The aim here is to find the biaxial strain in the (001) plane at which the volume per atom of Mo2SbS2 (P2_1/m) reaches 17.936 Å³, within 0.040 Å³. This is done with calculations using PBEsol in Quantum ESPRESSO 7.5. No settings other than -3, -2, -1 and 0 % can be used in the calculations.

The value at -2 %, the first setting tried, is 18.026 Å³.

At this stage the value is too high. Since stretching a crystal usually gives it more volume, the search moved to -3 %, and the calculation there gave 17.841 Å³.

The search ends without a match. The results for -3 % and -2 % bracket the target of 17.936 Å³, but both are outside the tolerance, and there is no setting between them. The nearest result is 18.026 Å³, from -2 %. Drawing a straight line between the two results gives an estimate of about -2.5 % for the target.